We are looking for an elastic constant C13 of 127.7 GPa, within 4.0 GPa, among 11 crystals of space group P4/mmm. The elastic constant C13 is calculated for one crystal at a time, with MACE-MPA-0 in MACE. Here is the formation energy of each candidate, taken from earlier calculations.

| candidate | formation energy (eV/atom) |
|---|---|
| ZrVCN | -1.0000 |
| K2BrCl | -1.8953 |
| ZrHfV2N4 | -1.3479 |
| ScPb2AsO6 | -1.7961 |
| Sr3Ru2SnO9 | -2.0252 |
| SrPdO2 | -1.7159 |
| HfVN2 | -1.4007 |
| SrHf2SnO6 | -3.0548 |
| Nb5Mo3 | -0.1009 |
| CaZrAl2O6 | -3.0337 |
| Ba2TaRuO6 | -2.5479 |

This trend holds for crystals of space group P4/mmm in earlier results: a higher formation energy mostly comes with a higher elastic constant C13. It helps us decide which candidate to try.

1. Starting with Sr3Ru2SnO9, we get 110.9 GPa.
2. This is too low, so a crystal with a higher formation energy is chosen next: SrPdO2, with a formation energy of -1.7159 eV/atom. It gives 43.8 GPa.
3. Contrary to what we expected, SrPdO2 is further from the target. Clearly, more than the formation energy matters. Since the result is too low, Nb5Mo3 comes next. Its formation energy of -0.1009 eV/atom is higher. The calculation gives 131.0 GPa.

That is close enough. Nb5Mo3 gives 131.0 GPa, and the target of 127.7 GPa is met after three runs.